What share of Ge replaced by C gives Ge (diamond) a volume per atom of 20.2 Å³, within 0.9 Å³? PET-OMat-S calculations in UPET 0.3.1 provide the answer. Calculations are available only at 0, 12.5, 50, 75 and 100 %.

A first run at 100 % yields 5.7 Å³. Too low at the end of the range: the first run leaves only one side to search. Running 50 % next gives 12.2 Å³. The last step went the right way but not far enough, so the next run is at 12.5 %. It gives 20.5 Å³. The result is within the tolerance, and no further run is needed.